## Finding a wanted bulk modulus among crystals that contain calcium

In this section I look among 11 crystals that contain calcium for one whose bulk modulus is 82.0 GPa, to within 2.0 GPa. Each candidate was calculated in turn with MACE-MPA-0, using MACE.

From earlier calculations, the mean nearest-neighbour distance of each candidate is already known. I list these values in the following table.

```
candidate              mean nearest-neighbour distance (Å)
Ca2SeSO6 (Pmn2_1)                                   1.7856
CaCoPdAs2 (I-4m2)                                   2.6021
SrCa3Mg8 (P3m1)                                     3.2912
CaMn2Ga2 (I4/mmm)                                   2.6470
Ca2ZrHfS6 (Pmc2_1)                                  2.5828
SrCaSn2O6 (Pmm2)                                    2.1550
CaLiBi (half-Heusler)                               3.1132
SrCaBrCl3 (R3m)                                     2.9600
Ba3Ca3Hg4 (Amm2)                                    3.3405
Ca4BiPO (I4mm)                                      2.5945
BaCaTi2O6 (P4mm)                                    2.0383
```

For crystals that contain calcium, previous results indicate that the bulk modulus is mostly lower when the mean nearest-neighbour distance is larger. This tells me which candidate to take next. I began with Ca4BiPO, for which the bulk modulus comes out as 46.4 GPa. This is too low, so I turned to a crystal with a smaller mean nearest-neighbour distance: BaCaTi2O6, whose mean nearest-neighbour distance is 2.0383 Å. It gives 81.4 GPa. I thus arrive at BaCaTi2O6, whose value of 81.4 GPa meets the target of 82.0 GPa.